**Al2InN3 (P3m1): finding the biaxial strain in the (0001) plane that gives a chosen strain normal to the plane**

Using PET-MAD-S 1.6 in UPET 0.3.1, I searched for the biaxial strain in the (0001) plane that brings the strain normal to the plane of Al2InN3 (P3m1) to 1.30 %, within 0.10 %. The settings are limited to -3, -1.5, +1.5 and +3 %, so any run has to use one of them.

I began with a run at +3 % and got -1.27 %.

The value so far is too low. Since a crystal that is stretched in a plane usually gets thinner across it, I moved to -1.5 %, which gave 0.67 %.

The last two runs put the target at about -3.0 % on a straight line. At -3 %, the nearest available setting, I got 1.31 %.

Since this lies within the tolerance, no further runs were needed. The search took three runs in total.

Here is the complete list of runs, in the sequence in which I made them:

```
strain (%)  normal strain (%)
3                       -1.27
-1.5                     0.67
-3                       1.31
```